**Finding the pressure at which Sn (I4_1/amd) reaches a target maximum zone-centre phonon frequency without LO shift**

Calculations with PBE+D3(BJ) in CP2K 2026.2 were used to determine the pressure at which Sn (I4_1/amd) attains a maximum zone-centre phonon frequency without LO shift of 144 cm⁻¹, within 1 cm⁻¹. Within this study, runs can be made at 0, 1.5, 3 and 4.5 GPa and at no other setting.

We started at 0 GPa, which gives 129 cm⁻¹.

3 GPa was tried next, because the first run, made at the end of the range of settings, gave a value that was too low and left candidates on one side only. It gave 144 cm⁻¹.

This lies within the tolerance, and the search for 144 cm⁻¹ ended after two runs.